For MgNiBi (half-Heusler), the lattice parameter a should reach 6.150 Å, give or take 0.004 Å. The setting varied is the pressure, and each run uses r2SCAN in VASP. Runs are available only at the following settings: 0, 1, 2 and 3 GPa.

A first run at 0 GPa yields 6.198 Å. So far the result is too high. It is known that pressure usually shortens the lattice parameters, which points the search toward 2 GPa. That run gives 6.149 Å. That is within the tolerance of the target, so the search ends after two runs in total.